Using PET-MAD-S 1.6 in UPET, we look for the thickness of a film with (100) faces that brings the mean nearest-neighbour distance of Cs2S3 (Cmc2_1) to 2.6162 Å, within 0.0030 Å. Any answer must be taken from the settings that can actually be run, which are 3.9, 7.8, 11.7 and 15.7 Å.

The search begins with a run at 3.9 Å, giving 2.5585 Å. The first run used the setting at one end of the range, and its value came out too low. That leaves only the settings on one side, so 7.8 Å is tried next. It gives 2.6180 Å. The result lies within the tolerance, which ends the search after two runs.